At which biaxial strain in the (001) plane does the volume per atom of Sn2SeS (Pmm2) come to 26.7 Å³, within 0.1 Å³? This is answered with PBE+rVV10L in VASP. The available runs are limited to -2, -1, 0, +1 and +2 %.

At 0 %, the first run gives 26.1 Å³.
The next run uses +2 % and gives 26.7 Å³. This choice follows from the last result, which was too low, and from the fact that stretching a crystal usually gives it more volume.
With this, the target is reached. Two runs were needed in total.